# Which of the crystals of three elements has the wanted formation energy?

Among 10 crystals of three elements, one with a formation energy of −2.2181 eV/atom, within 0.0800 eV/atom, is wanted. The calculations are done with PBEsol in VASP 6.6.1, candidate by candidate. Before the search begins, the mean atomic mass is known for every candidate. The table lists these values.

| candidate | structure | mean atomic mass (u) |
|---|---|---|
| IrRuO4 | P2_1/c | 60 |
| CaSn2Sb2 | P-3m1 | 104 |
| Cd2Re2O7 | Fd-3m | 64 |
| Ga2BSb3 | P3m1 | 86 |
| ZnWO4 | F-43m | 52 |
| PtIrSi2 | Pm | 111 |
| Mg3Se2S | Imm2 | 44 |
| ScAl3N4 | P-43m | 23 |
| ZnAlPb | P4mm | 100 |
| Mg4Zn3O7 | R-3m | 29 |

We can narrow the search with a trend seen in earlier results for crystals of three elements: those with a higher mean atomic mass mostly also have a higher formation energy.

1. First, we calculate Ga2BSb3. The result is 0.1880 eV/atom.
2. Since the result is above the target, we look for a lower mean atomic mass. Mg4Zn3O7, at 29 u, gives −2.2083 eV/atom.

Since this is close enough to −2.2181 eV/atom, we have found the crystal and stop here after two runs.